Finding the share of Se replaced by Te that gives GeSnSe4 (single layer) a target mean nearest-neighbour distance

We look for the share of Se replaced by Te at which GeSnSe4 (single layer) has a mean nearest-neighbour distance of 2.78 Å, within 0.02 Å, and run PBEsol calculations in VASP 6.6.1 to find it. A run is possible at 0, 12.5, 62.5, 75 and 100 %, and at no setting in between or beyond.

The first run, at 0 %, gives 2.59 Å.

The search opens at the extreme setting, and the result falls short of the target. Settings on one side are all that is left, and the next run, at 12.5 %, yields 2.61 Å.

The last step goes the right way but not far enough, so the next run moves on to 75 %. It gives 2.75 Å.

A straight line through the last two runs reaches the target at about 88 %. The nearest available setting is 100 %, which gives 2.83 Å.

The search ends without a match. The target of 2.78 Å lies between the results for the neighbouring settings 75 % and 100 %, yet both miss the tolerance. Of the two, 75 % comes closest with 2.75 Å. Linear interpolation puts the target at roughly 84 %.